### Finding the biaxial strain in the (001) plane at which AuSn4 (Ccce) reaches a target density

The aim is to find the biaxial strain in the (001) plane at which AuSn4 (Ccce) has a density of 9.046 g/cm³, to within 0.007 g/cm³. The runs use PBEsol in GPAW 26.7.0. The available settings are -0.5, 0, +0.5 and +1 %, and no others.

The first run, at +1 %, gives 8.909 g/cm³.
The value so far is too low. Since stretching a crystal usually lowers its density, the next setting to try is +0.5 %. It gives 8.951 g/cm³.
A straight line through the last two runs reaches the target at about -0.63 %. The nearest available setting is -0.5 %, which gives 9.046 g/cm³.
The search ends at -0.5 %, where 9.046 g/cm³ is close enough to 9.046 g/cm³.